Among 14 crystals that contain magnesium, a crystal with a formation energy of -2.248 eV/atom within 0.100 eV/atom is sought. The candidates are calculated one after another with r2SCAN in the unnamed plane-wave code. For each candidate, the mean nearest-neighbour distance obtained in earlier calculations is given in the table below.

\begin{tabular}{lrr}
\hline
candidate & structure & mean nearest-neighbour distance (Å) \\
\hline
Mg3Si2GeP6 & C2 & 2.340 \\
Mg2Cd2TeSe3 & P3m1 & 2.627 \\
Mg3ZnTe4 & P-43m & 2.720 \\
MgNi2Sn & Heusler & 2.646 \\
MgAg2SnTe3S & Cc & 2.605 \\
MgTi2O5 & Cmcm & 1.886 \\
MgSiSbAs & I2\_12\_12\_1 & 2.501 \\
Mg2InTl & F-43m & 3.183 \\
MgZn3Se2S2 & P3m1 & 2.403 \\
MgZn2 & cubic Laves & 2.720 \\
Mg2TiSnO6 & R3 & 1.971 \\
MgBe3Te2S2 & R3m & 2.304 \\
Na2Mg2SbP & Cm & 2.716 \\
LaMg7 & P4/mmm & 3.149 \\
\hline
\end{tabular}

For crystals that contain magnesium, it is known from earlier results that the formation energy is mostly higher where the mean nearest-neighbour distance is larger. This relation served as a guide in the search.

Calculation of MgBe3Te2S2 as the first candidate yields -0.867 eV/atom. To lower the result, a crystal with a smaller mean nearest-neighbour distance is selected: MgTi2O5 (1.886 Å). Its calculation yields -3.279 eV/atom. The last two results, joined by a straight line, indicate a mean nearest-neighbour distance of approximately 2.065 Å. The candidate closest to this, Mg2TiSnO6 (1.971 Å), gives -2.750 eV/atom. After three runs, the search was concluded without a match. A mean nearest-neighbour distance between 1.971 Å and 2.304 Å is indicated for the sought crystal by the guiding rule and the data collected, but no untried candidate lies within that range. The nearest result was that of Mg2TiSnO6, -2.750 eV/atom.